## Adjusting biaxial strain in the (010) plane to reach a chosen volume per atom for NbWMo2S8 (Pmm2)

The question is at what biaxial strain in the (010) plane the volume per atom of NbWMo2S8 (Pmm2) reaches 16.647 Å³, to within 0.040 Å³. It is answered by calculations with PBE+D3(BJ) in VASP. For reference, the available settings are -3, -2, -1 and 0 %, and no others.

A first calculation at 0 % comes out at 17.543 Å³. −2 % was chosen next because stretching a crystal usually gives it more volume and the last value was too high. It comes out at 16.959 Å³. By a linear estimate the target sits at about −3.1 %, so the next run is at the nearest available setting, −3 %. Result: 16.669 Å³. With 16.669 Å³ at −3 %, the target of 16.647 Å³ is met, and the search ends after three runs.